This search concerns 8 films that contain magnesium, of which one with a work function within 0.1 eV of 4.8 eV is to be found. Each candidate is evaluated separately in VASP 6.6.1 with PBE. Values of mean nearest-neighbour distance from earlier calculations are given for all candidates in the following table.

```
candidate       crystal structure                     film  mean nearest-neighbour distance (Å)
Mg2Zn(001)                   C2/c                   10.0 Å                                 2.93
MgW(100)                     Cmmm                   10.1 Å                                 2.69
Mg4CdPb(110)                    –  10 Å, Cd at the surface                                 2.94
MgHf(11-20)               WC type                    7.6 Å                                 2.95
MgFeB4(11-20)              P6/mmm                    4.5 Å                                 1.91
LiMg2(0001)              P6_3/mmc                    7.6 Å                                 3.10
Mg2Cd3Pd3(111)                  –  10 Å, Pd at the surface                                 2.74
YMgTl(10-10)                P-62m                   13.1 Å                                 3.03
```

In earlier results for films that contain magnesium, the mean nearest-neighbour distance and the work function mostly move in opposite directions: a larger mean nearest-neighbour distance goes with a smaller work function. This trend is used in selecting the next candidate.

1. Starting with LiMg2(0001), a value of 3.8 eV was obtained.
2. As the last result is too low, MgFeB4(11-20), with a smaller mean nearest-neighbour distance (1.91 Å), was calculated next and gave 4.8 eV.

The target of 4.8 eV is thereby met within the tolerance, and this crystal is identified as the one sought.